## Exercise: the thickness of a film with (0001) faces that gives LiNbO3 (R-3) a chosen mean nearest-neighbour distance

Find the thickness of a film with (0001) faces at which LiNbO3 (R-3) has a mean nearest-neighbour distance of 1.8936 Å, within 0.0010 Å. The runs use r2SCAN+rVV10 in the unnamed plane-wave code. The search is restricted to 4.7, 9.5, 14.2 and 18.9 Å, since no other settings can be run.

Run 1, at 9.5 Å, gives 1.9105 Å. One run above the target fixes no direction, so a second is made at 18.9 Å, giving 1.9210 Å. That went the wrong way, so the next setting is 4.7 Å, across from the earlier runs. It yields 1.8939 Å. Close enough to 1.8936 Å, within the tolerance. Done.

All runs described above appear in the table below, in the sequence in which they were carried out.

| thickness (Å) | mean nearest-neighbour distance (Å) |
|---|---|
| 9.5 | 1.9105 |
| 18.9 | 1.9210 |
| 4.7 | 1.8939 |